Among 11 tin-doped crystals that contain phosphorus, one with a substitution energy of 2.36 eV ± 0.08 eV is sought. Each candidate is calculated in turn, using PET-OMat-S+D3(BJ) in UPET.

The change in volume per atom of each candidate is known from earlier calculations:

| candidate | crystal structure | defect | change in volume (%) |
|---|---|---|---|
| In6SbAs2P3 | P3m1 | Sn-doped, cell of 36 atoms | 1.3 |
| Al5As2P3 | R3m | Sn-doped, cell of 40 atoms | 1.2 |
| Ta2Nb2AsP3 | C2 | Sn-doped, cell of 32 atoms | 1.5 |
| AlGa5As3P3 | Cm | Sn-doped, cell of 36 atoms | 1.6 |
| Al5In2As4P3 | R3m | Sn-doped, cell of 42 atoms | 1.9 |
| InB3Sb2P2 | R3m | Sn-doped, cell of 32 atoms | 0.0 |
| AlInP2 | Cm | Sn-doped, cell of 32 atoms | 1.4 |
| Al2GaInP4 | Pm | Sn-doped, cell of 32 atoms | -0.2 |
| Al2AsP | R3m | Sn-doped, cell of 28 atoms | 1.5 |
| AlIn5Sb2P4 | P3m1 | Sn-doped, cell of 36 atoms | -0.4 |
| Al3SbAsP | P3m1 | Sn-doped, cell of 24 atoms | 3.2 |

The choice relies on earlier results for tin-doped crystals that contain phosphorus: where the change in volume per atom is larger, the substitution energy is mostly higher. Sn-doped Al2GaInP4 is calculated first: 0.36 eV. Below target. Sn-doped Al5In2As4P3, whose change in volume per atom is larger at 1.9 %, gives 2.34 eV. This meets the target. Result: Sn-doped Al5In2As4P3, 2.34 eV, after two runs.